The task is to find the biaxial strain in the (0001) plane at which Co3CuAg2 (P3m1) has a density of 9.110 g/cm³, to within 0.020 g/cm³. Calculations with MACE-MPA-0, run in MACE, are used for this. Runs can be carried out at -1.6, -0.8, 0, +0.8 and +1.6 %, and at no other setting.

The first run, at -1.6 %, gives 9.424 g/cm³. The current value is too high, and stretching a crystal usually lowers its density. Accordingly, -0.8 % is chosen next. It gives 9.317 g/cm³. A linear estimate gives about +0.75 %. The next run uses the nearest available setting, +0.8 %, and yields 9.116 g/cm³. This agrees with the target of 9.110 g/cm³ to within the tolerance, which ends the search after three runs.